Task: which of 12 crystals of space group I4/mmm has a density of 3.9 g/cm³, within 0.3 g/cm³? We calculate the density with PBEsol in VASP 6.6.1, one candidate at a time. The table below lists the known mean atomic mass of each candidate.

```
candidate   mean atomic mass (u)
Sr2Ca2As2O                  60.2
BaC2                        53.8
BaNi2Ge2                    80.0
Zn4Ni3Cu                    62.6
TaNiGe2                     96.2
Co2Cu2Ru                    69.2
ZrMo2CN2                    53.9
Sr2IrO4                     61.6
Gd2AsO2                     84.3
GeO2                        34.9
Er2BiO2                    115.1
AuPdSn                     140.7
```

Which candidate comes next? For crystals of space group I4/mmm, earlier results help. A higher mean atomic mass there mostly means a higher density.

For Sr2IrO4, the first candidate, the density is 7.5 g/cm³.

The result is too high, so we go to a lower mean atomic mass. The next candidate is GeO2 (mean atomic mass 34.9 u). We get 2.7 g/cm³.

The linear estimate for the mean atomic mass is about 41.6 u. No crystal left matches it exactly. BaC2 comes closest with 53.8 u and gives 4.0 g/cm³.

This is the crystal we were looking for.